Finding the thickness of a film with (100) faces that gives WSiGe (I4mm) the wanted mean nearest-neighbour distance

Task: find the thickness of a film with (100) faces at which the mean nearest-neighbour distance of WSiGe (I4mm) reaches 2.5976 Å, within 0.0020 Å. We answer this with PBE calculations in GPAW. You can run the calculation at 4.9, 6.6, 8.2 and 9.9 Å, but at no other setting.

The first run is at 4.9 Å. It gives 2.5262 Å.

The first setting was at the edge of the range. Its result is too low. The remaining settings all lie on one side of it. Next comes 8.2 Å, which gives 2.5979 Å. This is within the tolerance, so the search ends.